### The share of Ir replaced by Co at which IrSi (Pnma) attains a prescribed lattice parameter b

We determine the share of Ir replaced by Co for which the lattice parameter b of IrSi (Pnma) comes to 3.24 Å, within 0.02 Å, by a sequence of calculations with PBEsol in VASP. At settings other than 0, 25, 50 and 100 %, no runs could be done.

The search begins at 25 %, where the result is 3.10 Å. As the value is too low and its dependence on the setting is not yet known, a second calculation is performed at 0 %. It yields 3.24 Å. The deviation from the target is now within the tolerance, and the search is concluded.